This section searches 9 crystals that contain tungsten for one whose maximum zone-centre phonon frequency without LO shift equals 140.2 cm⁻¹, allowing a deviation of 6.0 cm⁻¹. Each candidate is calculated separately in tblite 0.8.0 with GFN1-xTB.

Earlier calculations provide the mean nearest-neighbour distance for every candidate. These values are collected below.

```
candidate  structure  mean nearest-neighbour distance (Å)
NbW3Se2S6       P3m1                               2.4395
Ir7W           Fm-3m                               2.7844
WSeS          P6_3mc                               2.4541
WSeS           P-6m2                               2.4675
TaW2MoS8       P-6m2                               2.4325
HfW3Se4S4      P-6m2                               2.4974
ZrW3Se8        P-6m2                               2.5548
LiW3S6         P-3m1                               2.4422
TiWMo2Se8      P-6m2                               2.5456
```

The choice of candidates draws on earlier results for crystals that contain tungsten, which indicate that a larger mean nearest-neighbour distance mostly goes together with a lower maximum zone-centre phonon frequency without LO shift.

The calculation for WSeS (P-6m2), taken first, gives 444.1 cm⁻¹. The result is above the target, which points to a crystal with a larger mean nearest-neighbour distance. For Ir7W, with a mean nearest-neighbour distance of 2.7844 Å, the value obtained is 142.6 cm⁻¹. As this value is within the tolerance of the target, the search is concluded, and this crystal is the one sought.